## Screening crystals that contain zirconium by volume per atom

We calculate the volume per atom of 16 crystals that contain zirconium with MACE-MPA-0+D3(BJ) in MACE, one candidate at a time, until one comes within 0.50 Å³ of 11.33 Å³.

We already have the mean atomic mass of all candidates. Here it is:

| candidate | structure | mean atomic mass (u) |
|---|---|---|
| ZrHf2Se6 | C2/m | 102 |
| Sr2ZrSnO6 | Pmm2 | 48 |
| CsLaZr2O6 | Amm2 | 55 |
| Zr2HfSiO8 | C222 | 43 |
| Mg4ZrGeO8 | I-4 | 28 |
| CaZrAl2O6 | R32 | 28 |
| ZrTiO4 | P-4m2 | 34 |
| ZrSiO4 | P-4m2 | 31 |
| ZrHfGe2O8 | I-4 | 45 |
| ZrHfSi2O8 | P2 | 38 |
| ZrSnS4 | P3m1 | 56 |
| ZrHf3O8 | P-43m | 63 |
| ZrTiPb2O6 | P4mm | 65 |
| ZrTi5N4O6 | Cm | 30 |
| Zr2SeS3 | P-3m1 | 60 |
| Zr3HfS8 | P-4m2 | 59 |

Previous results for crystals that contain zirconium show volume per atom mostly increasing with mean atomic mass, so the candidates are chosen with that in mind.

To begin, we calculate ZrTiPb2O6 and obtain 13.82 Å³. We need to come down, so we try CsLaZr2O6, whose mean atomic mass of 55 u is lower. The calculation gives 14.94 Å³. The rule of thumb did not hold for CsLaZr2O6, whose result moved away from the target. So mean atomic mass alone does not decide it. We need to come down, so we try Zr2HfSiO8, whose mean atomic mass of 43 u is lower. The calculation gives 12.89 Å³. Going by a straight line through the last two points, the target should sit at a mean atomic mass of about 34 u. The best match still available is ZrTiO4, with 34 u. Its result is 10.77 Å³. The last two results, joined by a straight line, point to a mean atomic mass near 36 u. Running ZrHfSi2O8, whose mean atomic mass of 38 u is the nearest among those left, gives 11.27 Å³. That matches 11.33 Å³ within the tolerance, so this crystal is the one, found after five runs.